Which of 9 crystals of space group P1 has a formation energy of −1.2768 eV/atom, within 0.0500 eV/atom? Candidates are calculated one after another with MACE-MPA-0+D3(BJ) in MACE 0.3.16.

Below, the mean nearest-neighbour distance of each candidate is given as found in earlier calculations.

```
candidate    mean nearest-neighbour distance (Å)
AlGa2In3N6                                  1.97
HfSiGe2N4O2                                 1.76
Mg3ZnSi4N8                                  1.82
TiSi2GeN4O2                                 1.71
Cs2BiSbO4                                   2.28
Mg3ZnSi4P8                                  2.30
Mg3ZnSi4As8                                 2.41
Al6GaInAs8                                  2.46
Al5In3O12                                   1.92
```

Earlier results for crystals of space group P1 show that those with a larger mean nearest-neighbour distance mostly have a higher formation energy. This guides the choice among the candidates.

1. The search opens with TiSi2GeN4O2, whose formation energy comes out as −1.4831 eV/atom.
2. The value is below the target. A candidate with a larger mean nearest-neighbour distance, HfSiGe2N4O2 at 1.76 Å, gives −1.2803 eV/atom.

This crystal matches the target of −1.2768 eV/atom and is the one that was looked for. The search ends after two runs.